The density of states near the Fermi level of Nd2AlGaO6 (R-3) is to be brought to 1.38 states/eV per atom, within 0.09 states/eV per atom, by adjusting the biaxial strain in the (0001) plane. All runs use PW91 in FLEUR. Prior to these calculations, all structures were relaxed using PBEsol. The admissible settings are limited to -1.5, 0, +1.5 and +3 %.

A first calculation is made at 0 %, with the result 3.07 states/eV per atom. This is too high. As a single run does not show which direction to take, a second run is made at +3 %. It gives 3.16 states/eV per atom.

The previous step having gone the wrong way, the run at −1.5 %, on the opposite side, follows. It returns 1.41 states/eV per atom. The value is sufficiently close to the target of 1.38 states/eV per atom, and the search is complete after three runs.